This section identifies which of 10 crystals of two elements has an elastic constant C12 of 42.27 GPa, within 5.00 GPa. The elastic constant C12 is calculated for one candidate at a time with LDA in VASP.

From earlier calculations, the candidates have the following values of volume per atom.

| candidate | structure | volume per atom (Å³) |
|---|---|---|
| NbO | Pm-3m | 12.32 |
| CoCu2 | fluorite | 12.73 |
| Fe3Au | Cu3Au type | 12.26 |
| Li3Zn | Fm-3m | 14.84 |
| AlRu | CsCl type | 12.95 |
| AlFe | CsCl type | 11.23 |
| SiSn | P-6m2 | 26.59 |
| LaSe | rock salt | 26.75 |
| ZrC | rock salt | 12.55 |
| AlSb | zinc blende | 28.79 |

In earlier work on crystals of two elements, crystals with a larger volume per atom were mostly found to have a lower elastic constant C12. The search uses this tendency to select candidates.

The initial calculation, for CoCu2, yields 146.89 GPa. The value lies above the target. The search therefore moves to SiSn, with a larger volume per atom of 26.59 Å³, and obtains 42.14 GPa. This crystal is therefore the one sought, and the search ends.